# Finding the strain along [001] under uniaxial stress that gives MgCdHg2Te4 (Pmm2) a desired transverse strain

Using UPET 0.3.1 with PET-MAD-S 1.6+D3(BJ), we looked for the strain along [001] under uniaxial stress at which MgCdHg2Te4 (Pmm2) attains a transverse strain of 0.26 %, accepting results within 0.06 %. Runs are available at -1.5, -0.75, +0.75 and +1.5 % and at no other settings.

Our first calculation was done at −1.5 %. It yields 0.63 %. The value so far is too high. Since a crystal that is stretched in one direction usually shrinks across it, the next run moved to −0.75 %, which gave 0.30 %. The result falls within the tolerance, so this setting is the one we keep.